We want to find the biaxial strain in the (010) plane at which Ga3AlN4 (Cm) has a band gap of 2.461 eV, to within 0.010 eV. The calculations are done with PBE in Quantum ESPRESSO 7.5. No settings other than -3, -2, -1 and 0 % can be used for a run.

We start at 0 % and obtain 2.255 eV. We started at the edge of the range of settings, and the value obtained there falls short of the target. This leaves only one side open. The second step therefore takes -2 %, and the calculation returns 2.415 eV. Drawing a straight line through the last two results, we expect the target near -2.6 %. The closest setting we can use is -3 %. It gives 2.458 eV. This lies within the tolerance around the target of 2.461 eV, so the search ends after three runs.